## Reaching a wanted mean nearest-neighbour distance in Co3RuSi2Ge2 (Cm): a scan of the biaxial strain in the (001) plane

The question here is which biaxial strain in the (001) plane brings the mean nearest-neighbour distance of Co3RuSi2Ge2 (Cm) to 2.3409 Å within 0.0020 Å. It is answered with PBEsol calculations in Quantum ESPRESSO. At settings other than -3, -2, -1 and 0 %, no runs could be done.

We start at -1 %, which gives 2.3285 Å.

Up to this point the value was too low. It is known that stretching a crystal usually moves its atoms apart, so the search moved to 0 % and obtained 2.3412 Å.

The result lies close enough to 2.3409 Å to count as a match, and the search stopped here.

An interpolation between the runs gives about -0.02 % as the setting for exactly 2.3409 Å.